The task is to find, among 14 crystals that contain tantalum, a crystal with a volume per atom of 12.68 Å³, within 0.30 Å³. Candidates are calculated one at a time with MACE-MPA-0 in MACE.

The mean atomic mass of each candidate is already known and is listed below.

| candidate | mean atomic mass (u) |
|---|---|
| TaNbAs4 (P2/c) | 95.59 |
| KLiTa2O6 (R32) | 50.39 |
| Ba2TaBiO6 (P4/mmm) | 76.06 |
| TaRu2Ge (P4/mmm) | 113.93 |
| Ta2Al (P4_2/mnm) | 129.63 |
| TaPt2 (I4/mmm) | 190.37 |
| TaCu3Se2S2 (Cmm2) | 74.21 |
| TaNb2VC4 (R3m) | 58.22 |
| Ta6WGe7 (C2/m) | 127.00 |
| TaMn2AlO6 (Fm-3m) | 41.38 |
| TaNb2VO8 (Cmmm) | 45.47 |
| CaLi4Ta4PbO14 (Cmmm) | 50.95 |
| TaNb3C4 (Pmmm) | 63.46 |
| Sc2TaN3O (Immm) | 46.98 |

The choice of candidates follows a trend seen in earlier results for crystals that contain tantalum, where a higher mean atomic mass mostly goes with a larger volume per atom.

The calculation for TaNb2VO8, chosen first, gives a volume per atom of 12.00 Å³. With the result too low, the search turns to a higher mean atomic mass. KLiTa2O6, with 50.39 u, gives 12.40 Å³. This crystal therefore meets the criterion, and the search stops after two runs.